The aim is to find the strain along a shortest lattice vector under uniaxial stress at which ScBiSb2Te4Se2 (single layer) has an effective hole mass of 0.41 mₑ, within 0.03 mₑ. The effective hole mass is calculated with PBE in GPAW with local orbitals. Only the settings -1.5, 0, +1.5 and +3 % are accessible to the calculations.

At +1.5 %, the first calculation yields 0.93 mₑ. The result exceeds the target, and one run gives no direction. The second run, at +3 %, yields 0.99 mₑ.

The direction was wrong. A run at 0 %, on the opposite side, gives 0.88 mₑ. The previous step went the right way but fell short. At −1.5 %, further along, the result is 0.43 mₑ. With this result inside the tolerance of the target, the search is complete.